Which of 15 crystals that contain indium had a band gap of 0.468 eV, within 0.070 eV? To find out, we calculated the band gap of one candidate at a time, using r2SCAN in VASP. As a first step, done beforehand, the crystal structures had been relaxed with PBE.

To guide the search, we used the mean atomic mass, which was already known for all candidates. The table below gives it.

```
candidate    structure  mean atomic mass (u)
AlGa2InAs4         R3m                 72.62
K2InAuI6        P4/mmm                115.14
AlGa2In2N5       I-4m2                 46.61
In3SbPN           P3m1                 85.20
BaSrIn4Bi4       P-3m1                152.01
Mg5AlIn           C2/m                 37.62
Ga4In2As3N3         Cm                 64.61
NaInSO            Pmm2                 46.47
YIn2N3            Immm                 60.09
AlInBN3           P3m1                 32.44
GaInBN3             Cm                 39.56
AlGaIn2S6           Cm                 51.87
In3B3AsP5         P3m1                 50.56
In2Si2O7          C2/m                 36.16
InAuSb2           C2/m                138.83
```

Among crystals that contain indium, a higher mean atomic mass had mostly gone together with a smaller band gap in earlier results. This pattern helped us decide which candidate to try. We started with In3B3AsP5. Its band gap was 0.000 eV. Since the value was too low, the next candidate needed a lower mean atomic mass. We took AlInBN3 (32.44 u), which gave 0.424 eV. Since this matched the target of 0.468 eV closely enough, we had found the crystal we wanted.